Search for a specified maximum zone-centre phonon frequency without LO shift among crystals of space group P4/nmm that contain fluorine

Which of 10 crystals of space group P4/nmm that contain fluorine has a maximum zone-centre phonon frequency without LO shift of 201.8 cm⁻¹, to within 3.0 cm⁻¹? To answer this, the maximum zone-centre phonon frequency without LO shift is calculated for individual candidates in turn, using PBEsol in the unnamed plane-wave code.

The following table summarises the volume per atom of the candidates, taken from earlier calculations.

```
candidate,volume per atom (Å³)
PbClF,19.8
SrCuTeF,20.0
BaAgSeF,21.5
SrCuSeF,17.6
CaMgBiF,21.9
PbBrF,21.6
CaZnBiF,20.4
CaCdBiF,22.1
PbIF,26.4
CaHgBiF,22.6
```

Previous results for crystals of space group P4/nmm that contain fluorine suggest that a larger volume per atom is mostly accompanied by a lower maximum zone-centre phonon frequency without LO shift. The next candidate is chosen on this basis. Starting with CaCdBiF, the calculation yields a maximum zone-centre phonon frequency without LO shift of 217.2 cm⁻¹. With the result too high, a candidate with a larger volume per atom is selected, namely CaHgBiF at 22.6 Å³. It yields 203.4 cm⁻¹. The crystal sought has thus been found after two runs.